### Setting the density of NbSiC2 (P3m1) by variation of strain along [1-100] under uniaxial stress

The aim was to find the strain along [1-100] under uniaxial stress at which the density of NbSiC2 (P3m1) reached 4.977 g/cm³, within 0.004 g/cm³. This was determined by calculations with PBEsol in Quantum ESPRESSO. Runs were possible only at the following settings: -1.5, -0.75, 0, +0.75 and +1.5 %.

The search began at -0.75 %, where the result was 4.995 g/cm³. The current value was too high, and because stretching a crystal usually lowers its density, the search turned to the side this implied. At +0.75 % the result was 4.955 g/cm³. Drawing a straight line through the two most recent results gave an estimate of about -0.08 %. At 0 %, the nearest setting available, the value was 4.975 g/cm³. The target was reached at 0 %, with a value of 4.975 g/cm³. The search had taken three runs.

The table below lists each of these runs in the order in which it was performed.

```
strain (%),density (g/cm³)
-0.75,4.995
0.75,4.955
0,4.975
```